### Biaxial strain in the (001) plane as a control on the strain normal to the plane of NbWO5 (Amm2)

Using PBE in CP2K, the biaxial strain in the (001) plane is varied until the strain normal to the plane of NbWO5 (Amm2) lies within 0.200 % of -0.938 %. Runs are possible at -2.4, -1.2, +1.2 and +2.4 % only, so the answer has to be one of these settings.

A first run is made at -1.2 % and gives 0.915 %. It is known that a crystal that is stretched in a plane usually gets thinner across it. With the current value too high, this points to +2.4 %, and the result there is -1.714 %.

Drawing a straight line through the last two results puts the target at about +1.3 %. Of the available settings, +1.2 % is nearest, and it gives -0.891 %. That result lies close enough to -0.938 %, so no further run is needed.